We sought the pressure at which the minimum direct gap of PbS (Cmcm) reaches 0.993 eV, within 0.008 eV, using rev-vdW-DF2 calculations in VASP 6.6.1. Within this study, runs can be made at 0, 2, 4, 6 and 8 GPa and at no other setting.

Starting from 0 GPa, we obtain 1.060 eV. 4 GPa was tried next, because the first run, made at the end of the range of settings, gave a value that was too high and left candidates on one side only. It gave 0.951 eV.

At 2 GPa, the setting closest to the linear estimate of 2.5 GPa, the result is 0.995 eV. Since this result is within the tolerance, no further runs were needed. In total, the search took three runs.